Searching among crystals that contain oxygen for a chosen elastic constant C11

Among 14 crystals that contain oxygen, the task is to identify a crystal whose elastic constant C11 equals 275 GPa within 10 GPa. Each candidate in turn is calculated with PBE in VASP.

Earlier calculations provide the volume per atom of each candidate, and the table below summarises them.

```
candidate         structure  volume per atom (Å³)
RbAlGeO4               P6_3                 16.64
LiNiIO6                P312                 11.46
YTaO4                I4_1md                 13.46
LiPbBO4                 I-4                 12.16
Sr2PtSO6               I4/m                 12.25
TiPbSeO2             P4/mmm                 16.88
ScAlO3     cubic perovskite                  9.69
ZrO2               P4_2/mnm                 13.09
Ba2ZrTiO6             Fm-3m                 14.09
AlInCu2O4             P-3m1                 12.22
LaLuSO2                P3m1                 21.93
TaPb2BiO6               R-3                 15.53
Al3BiO6                  R3                 10.30
AlAuO2                 R-3m                 11.30
```

Earlier results for crystals that contain oxygen indicate that a larger volume per atom mostly goes together with a lower elastic constant C11. The choice of candidates was based on this. For Ba2ZrTiO6, the first candidate, the elastic constant C11 is 286 GPa. With the result too high, RbAlGeO4 is chosen next for its larger volume per atom of 16.64 Å³. It gives 89 GPa. The value falls short of the target, and the search therefore moves to a smaller volume per atom. For TaPb2BiO6, with a volume per atom of 15.53 Å³, the result is 168 GPa. At this point the search comes to an end without a match. Taken together, the results so far and the rule that guided the search place the wanted crystal at a volume per atom between 14.09 Å³ and 15.53 Å³, yet none of the candidates not yet tried falls in that interval. The closest result was that of Ba2ZrTiO6, at 286 GPa.